The target is a minimum direct gap of 4.562 eV, with a tolerance of 0.100 eV, and the candidates are 9 crystals of four elements. Their minimum direct gap is calculated individually with r2SCAN0 in the unnamed plane-wave code. All calculations use structures relaxed beforehand with PBE. The table below gives the known mean atomic mass of every candidate.

| candidate | mean atomic mass (u) |
|---|---|
| SiGeN2O (P2_1) | 28.95 |
| Al4SbAsP2 (R3m) | 45.82 |
| ZnCdTeSe (R3m) | 96.09 |
| NaTi2BiO6 (P4mm) | 42.37 |
| NaTi2BiO6 (C2/m) | 42.37 |
| In4SbAsP2 (R3m) | 89.74 |
| Zn3CdHgSe5 (Imm2) | 90.40 |
| Sr3HfTi2O9 (P4/mmm) | 45.41 |
| Ba4Zr5PbO15 (Cmmm) | 58.10 |

Within crystals of four elements, those with a higher mean atomic mass have in earlier results mostly shown a smaller minimum direct gap. The next candidate is chosen with this in mind.

The search begins with NaTi2BiO6 (P4mm). Its minimum direct gap is 5.229 eV.

The value lies above the target. Choosing a higher mean atomic mass, the next candidate is Al4SbAsP2 at 45.82 u, giving 2.222 eV.

Being below the target, the result points to a crystal with a lower mean atomic mass. For Sr3HfTi2O9, with 45.41 u, the calculation gives 4.600 eV.

The crystal thus meets the target of 4.562 eV, and no further candidate is examined.